This search goes through 8 crystals that contain beryllium looking for an electronic permittivity of 6.56 (tolerance 0.10). Each candidate is calculated on its own, using PBEsol in Quantum ESPRESSO. Below is the band gap per candidate, as found in earlier calculations.

```
candidate,structure,band gap (eV)
ZnBeTeSe,P3m1,1.31
ZnBe2N2,P-3m1,3.30
MgBeCdS3,P3m1,2.05
Be5CdSe6,P3m1,1.42
BeO,rock salt,8.37
Zn2Be3CdTe3Se3,P31m,1.31
BeO,zinc blende,6.71
CaBe2N2,P-3m1,1.85
```

Among crystals that contain beryllium, a larger band gap mostly goes with a lower electronic permittivity in earlier results. We use that to guide the choice.

We started with Zn2Be3CdTe3Se3. Its electronic permittivity comes out at 7.44. Since the value exceeds the target, the next candidate is MgBeCdS3, whose band gap is larger at 2.05 eV. Its result is 5.21. From a straight line through the last two results, we'd want a band gap near 1.60 eV. Be5CdSe6 comes nearest (1.42 eV) and gives 6.50. That settles it: this is the crystal we were looking for.